We searched for the share of Zn replaced by Cd that brings the lattice parameter b of MgZn5O6 (C2) to 4.638 Å within 0.020 Å, calculating each setting with PBEsol in VASP 6.6.1. Calculations are available only at 0, 20, 60, 80 and 100 %, so the answer is limited to these settings.

A first calculation at 0 % yields 4.559 Å.

With the first run at an extreme setting giving too low a value, there was only one way to go, and 60 % was run next, giving 4.759 Å.

By a linear estimate from the last two results the target lies near 24 %, so the next run was at 20 %, the closest available, giving 4.633 Å.

The result falls within the tolerance, so no further runs are needed. In total the search took three runs.